The goal is a volume per atom of 31.06 Å³ for Ge2SnPb (Pmn2_1), within 0.05 Å³. The setting varied is the biaxial strain in the (001) plane. Calculations use PET-OMat-S in UPET. Calculations are restricted to the settings -3, -2, -1 and 0 %.

The first run is at 0 %. It gives 31.72 Å³. The current value is too high. It is known that stretching a crystal usually gives it more volume. The search therefore moves to -1 %, which gives 31.41 Å³.

Fitting a straight line to the last two runs gives an estimate of -2.1 %. The run is made at -2 %, the nearest available setting. The result is 31.09 Å³. This value lies within the tolerance. The search is complete after three runs.